# Finding the strain along [100] under uniaxial stress that gives Nb2CN (P4/mmm) a chosen density

The task is to find the strain along [100] under uniaxial stress at which the density of Nb2CN (P4/mmm) reaches 7.93 g/cm³, within 0.01 g/cm³. We answer this with PBE calculations in VASP. In this workflow the setting can take the values 0, +1.5, +3 and +4.5 % and nothing in between.

The first run, at +3 %, gives 7.87 g/cm³. The next run uses +1.5 %. It was chosen because the value so far is too low and because stretching a crystal usually lowers its density. The result is 7.93 g/cm³. That is close enough to 7.93 g/cm³ to fall within the tolerance, and the search stops after two runs.